To find the pressure at which the band gap of KLiSn4Cl10 (I422) comes to 2.84 eV within 0.01 eV, we ran revTPSS calculations in VASP 6.6.1. We did not relax the structures again. They had been relaxed earlier with r2SCAN. The possible settings were 0, 1.5, 3 and 4.5 GPa, and runs were restricted to these.

The search began at 0 GPa. The result was 2.95 eV.

After the first run at the end of the range gave too high a value, the only settings left were on one side of it. We ran 1.5 GPa next. The result was 2.88 eV.

Drawing a straight line through the last two results put the target near 2.4 GPa. The closest setting we could use was 3 GPa. It gave 2.83 eV.

The value was within the tolerance, so we stopped after three runs.